Which of 11 crystals that contain copper has a density of 5.05 g/cm³, within 0.20 g/cm³? We calculate the density one candidate at a time with PBE in the unnamed plane-wave code. We already have the mean atomic mass for each crystal, listed below.

```
candidate       structure  mean atomic mass (u)
CuSi               P4/mmm                  45.8
Cu3Ag2RhIr6            P1                 138.6
Rb2FeCuF6           Fm-3m                  40.4
CuSnO                Pmmm                  66.1
Cu2H                 R-3m                  42.7
Cu2Au        antifluorite                 108.0
HfCuSi3              P4mm                  65.3
Mg6CuSi              Amm2                  29.7
Mn3Cu          Cu3Au type                  57.1
GaCuSe2      chalcopyrite                  72.8
Cu5Mo              P4/mmm                  68.9
```

Among crystals that contain copper, mean atomic mass and density mostly rise together: a higher mean atomic mass tends to mean a higher density. This guides our choice.

First candidate: Mn3Cu, with 8.66 g/cm³. Since the result is too high, the next candidate has a lower mean atomic mass: Mg6CuSi, at 29.7 u, giving 2.54 g/cm³. The linear estimate is a mean atomic mass of about 40.9 u. The closest remaining candidate is Rb2FeCuF6, at 40.4 u, which gives 4.29 g/cm³. Fitting a straight line to the last two results points to about 45.0 u in mean atomic mass. Among those left, CuSi is nearest with 45.8 u. Its result is 5.06 g/cm³. The result meets the target of 5.05 g/cm³, so this is our crystal.